# Biaxial strain in the (100) plane required for a target strain normal to the plane in MoSeS (C2/m)

The question is which biaxial strain in the (100) plane brings the strain normal to the plane of MoSeS (C2/m) to 0.79 %, with a tolerance of 0.08 %. It is answered with PBE+D3(BJ) calculations in VASP. Results can be obtained for -2, -1, +1 and +2 %, and for no setting in between or beyond.

The initial run is at +2 %. It gives -0.75 %. The value so far is too low. Since a crystal that is stretched in a plane usually gets thinner across it, the next setting is -1 %, which gives 0.40 %. A linear estimate based on the last two runs gives roughly -2.0 %. The next run uses -2 %, nearest to that, and yields 0.79 %. The value falls inside the tolerance, which ends the search.

All runs are summarised below in order of execution.

```
strain (%)  normal strain (%)
2                       -0.75
-1                       0.40
-2                       0.79
```